Finding the biaxial strain in the (001) plane that gives Zr2HfTiN4 (P2/m) its wanted mean nearest-neighbour distance

The task: find the biaxial strain in the (001) plane that gives Zr2HfTiN4 (P2/m) a mean nearest-neighbour distance of 2.236 Å, within 0.002 Å. We use r2SCAN in VASP 6.6.1. The available runs use 0, +1.2, +2.4 and +3.6 %, and nothing lies in between.

We start at 0 % and obtain 2.223 Å. The current result is too low. Since stretching a crystal usually moves its atoms apart, the next run moves to +1.2 %, which gives 2.237 Å. That is close enough to the target of 2.236 Å, and the search ends here.